Using r2SCAN in VASP 6.6.1, candidates from 9 crystals of space group P3_121 that contain oxygen are calculated in turn to find a lattice parameter a of 4.6704 Å, within 0.0300 Å. Candidates with their known mean atomic mass:

```
candidate  mean atomic mass (u)
AlPO4                        20
GeO2                         35
InNO4                        32
BAsO4                        25
InAsO4                       42
FePO4                        25
InSbO4                       50
CO2                          15
InPO4                        35
```

Among crystals of space group P3_121 that contain oxygen, a higher mean atomic mass has mostly gone with a larger lattice parameter a in earlier results, so that guides which candidate to try. The first candidate is FePO4. Its lattice parameter a comes out as 5.0449 Å. That is too high, so the next candidate should have a lower mean atomic mass: CO2, with 15 u, which gives 4.0257 Å. The last two results give a linear estimate of about 21 u for the mean atomic mass. Among the remaining crystals AlPO4 is closest, at 20 u. It gives 4.9507 Å. Search closed without a match. The results so far and the search rule put the wanted mean atomic mass between 15 u and 20 u, but no untried candidate falls in that range. Closest: AlPO4, at 4.9507 Å.